The task is to determine at which share of Sb replaced by As the mean nearest-neighbour distance of GaSb (zinc blende) comes to 2.4918 Å within 0.0100 Å. Each run is a PBEsol calculation in VASP. The setting cannot be varied freely here, because results can be obtained at 0, 25, 50, 75 and 100 % and at no other values.

The first run, at 0 %, gives 2.6470 Å.
The first run sat at the very edge of the available settings, and its value came out too high. That leaves only one direction in which to move, so the next run uses 50 %. The result is 2.5229 Å.
Since the last step helped but fell short, we go on to 75 %, which gives 2.4893 Å.
That is close enough to 2.4918 Å to meet the tolerance, and the search is therefore finished.
An interpolation between the runs places the exact value of 2.4918 Å at about 73.1 %.